Sought: a crystal among 15 crystals of space group Cc whose formation energy is -2.455 eV/atom, within 0.090 eV/atom. The formation energy is obtained with MACE-MPA-0+D3(BJ) in MACE, for one candidate at a time.

Values of the volume per atom from earlier calculations are given below for all candidates.

<table>
<tr><th>candidate</th><th>volume per atom (Å³)</th></tr>
<tr><td>HfSiN2O</td><td>14.89</td></tr>
<tr><td>Ga3AsP2</td><td>21.07</td></tr>
<tr><td>Zn4Se3S</td><td>21.95</td></tr>
<tr><td>GaP3O9</td><td>12.18</td></tr>
<tr><td>AlIn2Sb3</td><td>32.57</td></tr>
<tr><td>SiGeN2O</td><td>12.87</td></tr>
<tr><td>MgZnSiGeO6</td><td>11.21</td></tr>
<tr><td>B3SbP2</td><td>13.43</td></tr>
<tr><td>AlIn2P3</td><td>23.85</td></tr>
<tr><td>GaAl3As4</td><td>22.81</td></tr>
<tr><td>SnSeS</td><td>27.83</td></tr>
<tr><td>ZrSiN2O</td><td>15.35</td></tr>
<tr><td>TiGeN2O</td><td>15.14</td></tr>
<tr><td>AlIn2As3</td><td>26.49</td></tr>
<tr><td>InCuSeS</td><td>22.67</td></tr>
</table>

The choice was guided by earlier results for crystals of space group Cc, in which the formation energy is mostly higher where the volume per atom is larger.

1. For the first candidate, SnSeS, a value of -0.376 eV/atom is found.
2. The last value lies above the target. Moving to a smaller volume per atom, MgZnSiGeO6 (11.21 Å³) is calculated, and -2.403 eV/atom is obtained.

The target -2.455 eV/atom is thereby met, so this crystal was taken as the one looked for.